## Volume per atom among crystals that contain strontium

We search 10 crystals that contain strontium for a volume per atom of 12.9 Å³, within 0.1 Å³, calculating one candidate at a time with MACE-MPA-0 in MACE 0.3.16.

The following table lists the mean atomic mass of each candidate, which is already available.

| candidate | structure | mean atomic mass (u) |
|---|---|---|
| Sr2InPO6 | P4/mmm | 42 |
| KSrTaNbO6 | F-43m | 50 |
| BaSrTiRuO6 | P4_2/mmc | 47 |
| KSrNbBiO6 | F-43m | 52 |
| SrTaZn4Sb4 | P2/m | 102 |
| SrSn2PbO6 | P4/mmm | 63 |
| Sr3Cu2O5 | Immm | 47 |
| SrHfAl2O6 | P4/mmm | 42 |
| SrGeO3 | R32 | 42 |
| Sr2ZrTaO6 | P4/mmm | 54 |

Since earlier results for crystals that contain strontium mostly pair a higher mean atomic mass with a larger volume per atom, the candidates are chosen accordingly. For the first candidate, Sr2InPO6, the volume per atom comes out as 12.6 Å³. The result falls short of the target. The next candidate therefore has a higher mean atomic mass: BaSrTiRuO6 (47 u), which gives 12.9 Å³. With a result inside the tolerance, this is the crystal sought, found after two runs.